**Selecting among point defects in crystals that contain zinc by gap between filled and empty levels**

The search covers 11 point defects in crystals that contain zinc and stops at one whose gap between filled and empty levels is 0.893 eV, within 0.100 eV. Calculations use HSE06 in the unnamed code, one candidate per run.

For each candidate, the distance to the site's neighbours is already known from earlier calculations:

| candidate | crystal structure | defect | mean distance to neighbours (Å) |
|---|---|---|---|
| Zn2PN3 | Cmc2_1 | 8.33% Sb | 1.9413 |
| ZnAg2SiTe4 | I-4 | Bi-doped, cell of 40 atoms | 2.9313 |
| Mg2ZnSe2S | Cmc2_1 | Cu-doped, cell of 48 atoms | 2.3887 |
| ZnAg2SiO4 | Pc | S-doped, cell of 32 atoms | 2.1497 |
| ZnGa2O4 | spinel | Se-doped, cell of 28 atoms | 2.1766 |
| Zn3P2 | P4_2/nmc | Sb-doped, cell of 40 atoms | 2.6734 |
| ZnSnO3 | R-3 | Ge-doped, cell of 40 atoms | 2.2784 |
| ZnAg2I4 | Pmn2_1 | Cd-doped, cell of 28 atoms | 2.8110 |
| Zn4BeTe2Se3 | Imm2 | Ga-doped, cell of 30 atoms | 2.6580 |
| ZnHgSn2Sb4 | I-4 | In-doped, cell of 32 atoms | 2.8197 |
| ZnCu2SiSe4 | Pmn2_1 | Sb-doped, cell of 32 atoms | 2.6361 |

Among point defects in crystals that contain zinc, a larger distance to the site's neighbours mostly goes with a smaller gap between filled and empty levels, according to earlier results. This guides the choice of candidates.

Calculation of Ga-doped Zn4BeTe2Se3 comes first and gives 0.000 eV. Too low. The next candidate, Cu-doped Mg2ZnSe2S, has a smaller distance to the site's neighbours of 2.3887 Å and gives 1.114 eV. Since the value is above the target, a crystal with a larger distance to the site's neighbours is chosen next. This is Sb-doped ZnCu2SiSe4, at 2.6361 Å, and it gives 0.380 eV. Result of the search: no match. Over three runs, the computed values together with the search rule have placed the expected distance to the site's neighbours between 2.3887 Å and 2.6361 Å, and no untried candidate is in that range. The closest value obtained is 1.114 eV for Cu-doped Mg2ZnSe2S.